## On the pressure required for a given density of PtWS4 (P2/m)

I searched for the pressure that gives PtWS4 (P2/m) a density of 7.526 g/cm³, accepting a deviation of 0.010 g/cm³. All runs used r2SCAN+rVV10 with the unnamed code. Calculations can only be run at the following settings: 0, 0.5, 1 and 1.5 GPa.

At 0 GPa, the calculation gives 7.333 g/cm³. Because pressure raises the density, and the current value is too low, the appropriate next step is 1 GPa. The run there gives 7.521 g/cm³. This lies within the tolerance, so the search ends here.